Screening point defects in crystals that contain carbon for a chosen change in volume per atom

The problem is to find which of 10 point defects in crystals that contain carbon has a change in volume per atom of 0.63 %, within 0.10 %. The change in volume per atom is calculated with PET-MAD-S 1.6 in UPET, for one candidate at a time.

For each candidate, the distance to the site's neighbours has already been calculated. The table gives these values.

```
candidate,crystal structure,defect,mean distance to neighbours (Å)
Mo3P2C,R32,16.7% Ta,2.42
ScTaC2,Pmmn,6.25% B,2.31
Ta2Mo3C5,P-6m2,20% O,2.28
Si3Ge4C,Pm,6.25% Sb,2.56
TaNb2C3,P-3m1,"Mo-doped, cell of 24 atoms",2.23
WSiC2,P3m1,"N-doped, cell of 32 atoms",1.91
Ti2CO,R-3m,"P-doped, cell of 28 atoms",2.29
Ti3NbC2,Imm2,16.7% Ta,2.13
Hf2Al4C5,R-3m,"B-doped, cell of 33 atoms",2.05
ZrSi5C6,R3,4.17% N,2.02
```

For point defects in crystals that contain carbon, earlier results indicate that the change in volume per atom is mostly larger where the distance to the site's neighbours is larger. The choice of candidate is guided accordingly.

1. Starting with Mo-doped TaNb2C3, we obtain -0.88 %.
2. Too low a value calls for a larger distance to the site's neighbours. The next candidate is Si3Ge4C with 6.25% Sb, at 2.56 Å, and it yields 1.71 %.
3. Joining the last two results by a straight line, we expect the target at a distance to the site's neighbours of roughly 2.42 Å. Among the candidates left, Mo3P2C with 16.7% Ta (2.42 Å) is nearest, and its result is 1.55 %.
4. The value lies above the target, which points to a crystal with a smaller distance to the site's neighbours. For Ta2Mo3C5 with 20% O, with 2.28 Å, the result is 0.06 %.
5. A straight line through the last two results puts the target at a distance to the site's neighbours of about 2.33 Å. Of the remaining candidates, ScTaC2 with 6.25% B comes nearest (2.31 Å), and it gives 0.66 %.

This crystal is therefore the one sought, and the search ends here.